Which of 11 crystals that contain palladium has a Debye temperature of 262 K, within 10 K? The Debye temperature is calculated for one candidate at a time with PBEsol in the unnamed plane-wave code.

The following values of volume per atom come from earlier calculations on the candidates.

```
candidate,structure,volume per atom (Å³)
Pd3Se2,R32,18.3
MnFePdSi,F-43m,12.3
Mg2Pd3O8,P6_3mc,11.0
Sr2ZrPdO6,Fm-3m,12.8
SrPdGe3,I4mm,20.2
PdTe2,Pa-3,23.7
CrPdPt3,Cm,14.3
Zr3Al3PdIr2,P-62m,17.1
InPd5,R32,15.3
HfTiPd6,P4/mmm,15.0
PdPtI4,Pc,31.3
```

A guide for the search comes from earlier results for crystals that contain palladium. Within this group, a larger volume per atom mostly goes with a lower Debye temperature. InPd5 is calculated first, and its Debye temperature is 288 K. The result lies above the target, which points to a larger volume per atom. The next candidate is Zr3Al3PdIr2, with 17.1 Å³, and it gives 319 K. The rule of thumb fails for Zr3Al3PdIr2, whose result moved away from the target. The volume per atom is not all that counts, and further candidates are tried. Since the value is too high, the next crystal should have a larger volume per atom. The choice is Pd3Se2, at 18.3 Å³, and it yields 256 K. The result matches the target of 262 K within the tolerance, and this crystal is the one sought. The search ends after three runs.